The task is to find the share of Cd replaced by Hg that brings the shear modulus of Cd4TeSeS2 (Amm2) to 27.7 GPa. A deviation of up to 0.6 GPa is accepted. We use Stillinger-Weber in LAMMPS. The available settings are 0, 25, 50, 75 and 100 %. No others can be used.

A first run at 100 % gives 19.0 GPa. The search started from an extreme setting. That run gave a value that was too low. All remaining settings therefore lie on one side. The next choice was 50 %, which gave 24.7 GPa.

Drawing a straight line through the last two results gives about 24 %. The run at 25 %, the nearest setting, yields 27.5 GPa. This matches the target within the tolerance, so the search ends after three runs.